Find the share of Zr replaced by V for which the mean nearest-neighbour distance of ZrN (rock salt) equals 2.241 Å, within 0.010 Å. The calculations use PBEsol and run in VASP. The allowed settings are 0, 25, 50, 75 and 100 %. We cannot run a calculation at any other setting.

The first setting is 0 %. The value there is 2.277 Å. Step 2. The value from the first run is too high. That run used an end setting, so all remaining settings lie on one side of it. We take 25 % next. The result is 2.238 Å. This value is close enough to the target of 2.241 Å. The search stops here.